Calculations with PBE in VASP were run one candidate at a time to find which of 15 nitrogen interstitials gives a defect formation energy of 2.33 eV within 0.20 eV. Previously calculated maximum shifts of a host atom of the candidates are listed below.

<table>
<tr><th>candidate</th><th>crystal structure</th><th>defect</th><th>max. shift of a host atom (Å)</th></tr>
<tr><td>Zn3Ni2Si</td><td>Fd-3m</td><td>N interstitial, cell of 25 atoms</td><td>0.275</td></tr>
<tr><td>ZrHfCu2Si4</td><td>P4mm</td><td>N interstitial, cell of 33 atoms</td><td>0.231</td></tr>
<tr><td>ZrO2</td><td>P4_2/mnm</td><td>N interstitial, cell of 25 atoms</td><td>0.723</td></tr>
<tr><td>TiTaNbC3</td><td>P3m1</td><td>N interstitial, cell of 25 atoms</td><td>0.169</td></tr>
<tr><td>Cu2Ir</td><td>CdI2 type</td><td>N interstitial, −1.5% biaxial strain in the (0001) plane, cell of 28 atoms</td><td>0.139</td></tr>
<tr><td>AlGaIn2N4</td><td>Pm</td><td>N interstitial, cell of 33 atoms</td><td>0.623</td></tr>
<tr><td>YN</td><td>zinc blende</td><td>N interstitial, cell of 33 atoms</td><td>0.996</td></tr>
<tr><td>Ir3WO8</td><td>Immm</td><td>N interstitial, cell of 25 atoms</td><td>1.282</td></tr>
<tr><td>W3MoB8</td><td>P3m1</td><td>N interstitial, cell of 49 atoms</td><td>0.353</td></tr>
<tr><td>SiGe2Sn3N8</td><td>Imm2</td><td>N interstitial, cell of 29 atoms</td><td>0.473</td></tr>
<tr><td>Al5Ga2</td><td>R-3m</td><td>N interstitial, cell of 29 atoms</td><td>0.149</td></tr>
<tr><td>YSc3AlN5</td><td>R3m</td><td>N interstitial, cell of 31 atoms</td><td>0.368</td></tr>
<tr><td>LiPt</td><td>CsCl type</td><td>N interstitial, cell of 33 atoms</td><td>0.356</td></tr>
<tr><td>LiZnN</td><td>half-Heusler</td><td>N interstitial, cell of 49 atoms</td><td>0.716</td></tr>
<tr><td>WSi2</td><td>I4/mmm</td><td>N interstitial, cell of 28 atoms</td><td>0.225</td></tr>
</table>

Among nitrogen interstitials, earlier data showed maximum shift of a host atom and defect formation energy mostly rising together: a larger maximum shift of a host atom usually meant a higher defect formation energy. Candidates were picked accordingly.

The first candidate was the N interstitial in YSc3AlN5, with a defect formation energy of 2.83 eV. With the result too high, the search moved to a smaller maximum shift of a host atom: the N interstitial in Zn3Ni2Si (0.275 Å), which gave 2.19 eV. This crystal fulfilled the target, 2.33 eV, and the search ended after two runs.